Determination of the share of Ti replaced by Hf yielding a specified longitudinal speed of sound for TiC (rock salt)

A longitudinal speed of sound of 7.2 km/s, within 0.1 km/s, was sought for TiC (rock salt) by varying the share of Ti replaced by Hf. All runs were performed with PET-OMAD-S in UPET. Calculations can be performed only at the following settings: 0, 25, 50, 75 and 100 %.

The first run, at 100 %, gave 5.8 km/s.

With the first run placed at the end of the range and its value found to be too low, the settings on one side were excluded. The calculation at 50 % followed and gave 7.0 km/s.

The change was in the correct direction but insufficient. A run at 25 %, further along, gave 7.6 km/s.

No setting was found to meet the target. Results for 25 % and 50 %, which are adjacent among the available settings, enclose 7.2 km/s, yet both lie outside the tolerance. Linear interpolation places the target near 42 %. The closest result, 7.0 km/s, was obtained for 50 %.